**Finding a crystal with a chosen minimum direct gap among crystals of space group I-42d**

Among 14 crystals of space group I-42d, one with a minimum direct gap of 3.667 eV (tolerance 0.100 eV) is sought. Each candidate is calculated separately, HSE06 in VASP.

Earlier calculations give the volume per atom of each candidate:

```
candidate  volume per atom (Å³)
CuAsN2                   11.140
SnS2                     29.718
GaAgTe2                  30.847
SiS2                     22.465
CdSiP2                   21.206
SrSiAs2                  25.394
GaCuTe2                  27.629
ZnBeSe2                  19.847
SiO2                     15.495
GaAuTe2                  29.941
AgInTe2                  34.189
Cd2SeS                   27.209
NaGaS2                   23.067
SnO2                     23.276
```

Earlier results for crystals of space group I-42d show that those with a larger volume per atom mostly have a smaller minimum direct gap. This guides the choice of the next candidate.

SrSiAs2 is calculated first and gives 1.746 eV. The result is too low. Moving to a smaller volume per atom, ZnBeSe2 at 19.847 Å³ gives 3.618 eV. This crystal meets the target within the tolerance. The search stops here.